In this example we search 12 crystals that contain tellurium for an effective hole mass of 0.770 mₑ, allowing 0.050 mₑ, and we calculate the effective hole mass of one candidate at a time with LDA in SIESTA 5.4.2. The starting point for these calculations was a set of structures already relaxed with rev-vdW-DF2.

The table below gives the minimum direct gap of every candidate, taken from earlier calculations.

| candidate | structure | minimum direct gap (eV) |
|---|---|---|
| GeBiSbTe4 | R3m | 0.38 |
| W2TeSe3 | P3m1 | 1.09 |
| Ge3SnTeSe3 | Pm | 0.61 |
| MoTe2 | P6_3/mmc | 1.01 |
| W2Te3Se | C2/m | 1.01 |
| ScGe2SbTe5 | P3m1 | 0.40 |
| Ge4TeSeS2 | Pm | 0.70 |
| Sb4Te3S3 | Cm | 0.55 |
| W3MoTe4Se4 | Pm | 0.95 |
| W4Te2Se3S3 | P3m1 | 0.93 |
| Sc2GeSb2Te7 | P3m1 | 0.52 |
| ZnSnTe2 | R3m | 0.59 |

Since earlier results for crystals that contain tellurium mostly pair a larger minimum direct gap with a larger effective hole mass, we can use the minimum direct gap to steer the search among these candidates.

1. The first candidate is GeBiSbTe4, and the calculation gives an effective hole mass of 0.059 mₑ.
2. Since the value is too low, the search turns to a larger minimum direct gap, choosing Ge4TeSeS2 (0.70 eV). It gives 0.625 mₑ.
3. To raise the result, a candidate with a larger minimum direct gap is selected: W4Te2Se3S3 (0.93 eV), giving 0.763 mₑ.

The calculation for W4Te2Se3S3 gives 0.763 mₑ, which meets the target, so the search ends after three runs.